**Finding the share of Si replaced by Ge that gives PdPtSi (P-62m) the density we want**

Here is how I looked for the share of Si replaced by Ge that brings the density of PdPtSi (P-62m) to 13.44 g/cm³, within 0.04 g/cm³. All runs used PBEsol in VASP. Only 0, 33.3, 66.7 and 100 % are available as settings for these runs.

The first run, at 33.3 %, gave 13.19 g/cm³. Since the value was too low and a single run gives no direction, I tried 66.7 % next and got 13.42 g/cm³. This lands close enough to the target of 13.44 g/cm³, and the search ended after two runs.